### Finding the pressure at which In2SbP (R3m) reached the density we wanted

We wanted to find the pressure at which In2SbP (R3m) had a density of 5.613 g/cm³, give or take 0.040 g/cm³. For that we ran PBE in VASP 6.6.1. Only the settings 0, 2, 4, 6 and 8 GPa are admissible for the calculations.

To begin with we ran at 0 GPa, and the result was 5.070 g/cm³.

At this point the value was too low. We knew that pressure raises the density, so we moved to 4 GPa, which gave 5.465 g/cm³.

Going by a straight line through the two latest results, the target sat at roughly 5.5 GPa. The closest setting on offer was 6 GPa, which came out at 5.631 g/cm³.

So we had hit the target within the tolerance and stopped.